Which of these 11 crystals of space group I4/mmm has a mean nearest-neighbour distance of 2.29 Å, within 0.04 Å? I calculated the mean nearest-neighbour distance with PBEsol in VASP 6.6.1, one candidate at a time.

For each candidate the mean atomic mass is already known and given here.

| candidate | mean atomic mass (u) |
|---|---|
| ZrRu2N3 | 56 |
| Ca2CuCl2O2 | 35 |
| Fe2Pt | 102 |
| Hf2TiVN4 | 64 |
| Sc2In2As3N | 70 |
| LaMn4Al8 | 44 |
| KN2 | 22 |
| Na2SnBi5 | 151 |
| Pb3Te2Se | 159 |
| Co2Si | 49 |
| Cu3Ir | 96 |

In earlier results for crystals of space group I4/mmm, the mean nearest-neighbour distance is mostly larger when the mean atomic mass is higher. This trend guides the choice. First candidate: LaMn4Al8, with 2.63 Å. To bring the value down I chose KN2, with a lower mean atomic mass (22 u). It gives 1.68 Å. A straight line through the last two results puts the target at a mean atomic mass of about 36 u. The nearest candidate left is Ca2CuCl2O2 (35 u), and it gives 2.31 Å. That is close enough to 2.29 Å, so the search ends with this crystal.